Search over strain along [100] under uniaxial stress for a chosen minimum direct gap of SiO2 (rutile)

The minimum direct gap of SiO2 (rutile) depends on the strain along [100] under uniaxial stress, and PBEsol runs in VASP are used to find where it reaches 5.318 eV, within 0.020 eV. Only the settings -3, -1.5, 0, +1.5 and +3 % are supported for runs.

At +3 %, the first run yields 5.209 eV.

Only settings on one side of the first run remain, since that run sat at the end of the range and fell below the target. Running 0 % gives 5.318 eV.

That lies within the tolerance, which ends the search.